The question was at which biaxial strain in the (100) plane the longitudinal speed of sound of Al2GaN3 (I4/mmm) reached 10.22 km/s, within 0.02 km/s. I answered it with calculations using PBEsol in Quantum ESPRESSO 7.5. The set of settings open to calculation was -2.25, -1.5, -0.75 and 0 %, and nothing else.

My first run was at 0 %. It gave 9.87 km/s. The result from the first run, made at an end setting, was too low. Because no setting existed past that end, the search could only continue in one direction, and -0.75 % gave 10.04 km/s. A straight line through the last two runs reached the target at about -1.54 %. The nearest available setting was -1.5 %, which gave 10.21 km/s. That matched the target of 10.22 km/s within the tolerance, so I stopped.